The question here is at which pressure the lattice parameter c of HfNb3O8 (Immm) reaches 6.99 Å, within 0.01 Å. We'll answer it with SevenNet-l3i5 calculations in SevenNet 0.13.0. The runs are limited to 0, 3, 6 and 12 GPa, with nothing in between.

At 0 GPa, the result is 7.02 Å.
So far the result is too high. The physics helps here: pressure usually shortens the lattice parameters. Following that, we pick 3 GPa, which comes out at 6.99 Å.
That's on target: 3 GPa gives 6.99 Å, and it took two runs in total.